### Biaxial strain in the (0001) plane as a handle on the in-plane stress of SnSeS (P6_3mc)

We look for the biaxial strain in the (0001) plane at which SnSeS (P6_3mc) has an in-plane stress of 0.84 GPa, within 0.20 GPa, using PBE+D3 in CP2K 2026.2. Runs are possible only at the following settings: -1.5, -0.75, +0.75 and +1.5 %.

The first run, at −0.75 %, gives −0.98 GPa. The current result is too low. We know that more stretching needs more tensile stress, so we move to +0.75 %, and the value there is 0.92 GPa. That is within the tolerance, which ends the search after two runs.